### Identifying a crystal with a given degree of spin polarisation near the Fermi level among crystals that contain ruthenium

The target is a degree of spin polarisation near the Fermi level of 56.64 % ± 2.00 %. Among 11 crystals that contain ruthenium, candidates are calculated one by one using PBEsol (VASP 6.6.1). The mean atomic mass of each candidate is known beforehand and listed below.

| candidate | structure | mean atomic mass (u) |
|---|---|---|
| SrCaTaRuO6 | F-43m | 51 |
| CaRu2PbO6 | I-42m | 55 |
| Co4NiCu2Ru | P2/m | 65 |
| CoRu2 | P6_3/mmc | 87 |
| Co4Ni2Ru | Cm | 65 |
| AgRu3 | Cu3Au type | 103 |
| ZrRuN | P4/nmm | 69 |
| Co3PtRu2Si3 | Amm2 | 73 |
| Al5Ag2IrRu | Pmm2 | 72 |
| RuGe2 | I4/mmm | 82 |
| CoNiRu | C2/m | 73 |

Candidates are ordered using a trend found earlier for crystals that contain ruthenium, in which a higher mean atomic mass mostly goes with a lower degree of spin polarisation near the Fermi level.

Starting with Al5Ag2IrRu, the degree of spin polarisation near the Fermi level is 21.37 %.

The result is too low. Next is a crystal with a lower mean atomic mass: SrCaTaRuO6, with 51 u. It gives 56.51 %.

This crystal is therefore identified as the one sought, and no further candidates are examined.